Which share of Ge replaced by Si gives GeC (P-6m2) a lattice parameter c of 5.50 Å? The tolerance is 0.01 Å. Runs with PBEsol in VASP 6.6.1 settle this. Only the settings 0, 16.7, 50, 83.3 and 100 % are available for runs.

The first run, at 16.7 %, gives 5.48 Å. This falls short of the target. A second setting is tried to see the trend. At 0 % the result is 5.51 Å. This lies within the tolerance, and the search ends. A value of exactly 5.50 Å is expected near 5.6 %, by interpolation between the runs.